The search covered 12 crystals that contain cadmium, and the aim was a density of 7.29 g/cm³, within 0.20 g/cm³. The density was obtained for each candidate in turn with r2SCAN in VASP 6.6.1.

The table below lists the mean atomic mass of the candidates, which was known before the search began.

| candidate | structure | mean atomic mass (u) |
|---|---|---|
| Li4Cd2GeSnS8 | Pm | 44 |
| Cd2SnPb2Se5 | R3m | 115 |
| ZnCdPb2As4 | I-4 | 111 |
| Ca10ZnCdO12 | C2/m | 32 |
| Cd4P6ICl | C2 | 66 |
| Mg2CdH6 | Fm-3m | 19 |
| CdPb2Se3 | P-3m1 | 127 |
| Zn2Cd3Te4Se | I-4m2 | 106 |
| La3Cd2Hg | P-3m1 | 140 |
| BeCd3Se4 | P-43m | 83 |
| Mg2BeCd2HgS6 | Pm | 56 |
| Cd2GeO4 | I-42d | 52 |

Earlier results for crystals that contain cadmium had shown that those with a higher mean atomic mass mostly had a higher density, and this guided the choice. The first candidate was BeCd3Se4, whose density came out at 5.39 g/cm³. This was too low, so a crystal with a higher mean atomic mass was taken next: CdPb2Se3, whose mean atomic mass was 127 u. It gave 7.77 g/cm³. A straight line through the two most recent results met the target at a mean atomic mass of about 118 u. Since Cd2SnPb2Se5 came nearest with 115 u, it was taken next and gave 7.27 g/cm³. With this, the crystal in question had been found, and the search concluded.